We determine at what biaxial strain in the (001) plane the strain normal to the plane of Pb2SeS (P4/mmm) comes to 0.69 % within a tolerance of 0.07 %. The calculations are carried out with PET-MAD-S 1.6 in UPET 0.3.1. Runs are available at -2.4, -1.2, +1.2 and +2.4 % and at no other setting.

A first calculation at −1.2 % gives a value of 0.35 %. As the current result is too low and a crystal that is stretched in a plane usually gets thinner across it, the search continues on the side this indicates, with −2.4 %. That run gives 0.70 %. The result therefore agrees with the target of 0.69 % within the tolerance, and no further runs are needed.